# Search among crystals that contain indium for a target shear modulus

Among 12 crystals that contain indium, one with a shear modulus of 66.4 GPa (tolerance 2.0 GPa) is sought. Candidates are calculated one by one using r2SCAN+D3(BJ) in VASP 6.6.1.

The volume per atom of each candidate is known from earlier calculations and is listed below.

| candidate | volume per atom (Å³) |
|---|---|
| AlGaIn2N4 (P-42m) | 13.0 |
| AlGaIn2Te4 (P3m1) | 33.3 |
| InAs (wurtzite) | 28.1 |
| AlGaIn2Sb4 (P3m1) | 31.7 |
| AlIn3N4 (P-43m) | 14.0 |
| AlGaIn2Sb4 (Pmm2) | 31.6 |
| GaInSb2 (P3m1) | 31.5 |
| Al3InSe4 (Cm) | 25.9 |
| InAs (zinc blende) | 28.1 |
| InTe (P6_3/mmc) | 36.1 |
| InGeTe3 (P-31m) | 31.9 |
| In2TeSe (R3m) | 32.6 |

Earlier results for crystals that contain indium show that those with a larger volume per atom mostly have a lower shear modulus. This guides the choice of candidates. The search begins with AlGaIn2N4, for which the result is 81.0 GPa. Since the result is above target, AlIn3N4 is chosen for its larger volume per atom of 14.0 Å³. It gives 67.7 GPa. This is the crystal that was looked for, and the search ends.